## The share of Ti replaced by Zr needed for a chosen density in TiO2 (I4_1/amd)

Target: a density of 4.63 g/cm³ for TiO2 (I4_1/amd), with a tolerance of 0.04 g/cm³. We vary the share of Ti replaced by Zr and calculate each case with PBEsol in Quantum ESPRESSO. The settings we can actually compute are 0, 25, 50, 75 and 100 %, and no others.

The first calculation is at 50 %, and it gives 4.41 g/cm³. The value falls short, but one run gives no direction. At 100 % we get 4.80 g/cm³. From the last two runs, a straight line gives about 78 %. Closest available is 75 %, which gives 4.62 g/cm³. So 75 % does it, giving 4.62 g/cm³. In total we needed three runs.